For TiSnS4 (I-4m2), the pressure required for a density of 3.344 g/cm³ within 0.010 g/cm³ is located by successive PBE runs in GPAW. Calculations are available only at the following settings: 0, 1.5, 3 and 4.5 GPa.

The first setting, 1.5 GPa, yields 3.424 g/cm³.
The result so far is too high. Given that pressure raises the density, 0 GPa is chosen next and yields 3.339 g/cm³.
This lies within the tolerance, and the search ends.
Interpolating between the calculated points, 3.344 g/cm³ is reached at about 0.09 GPa.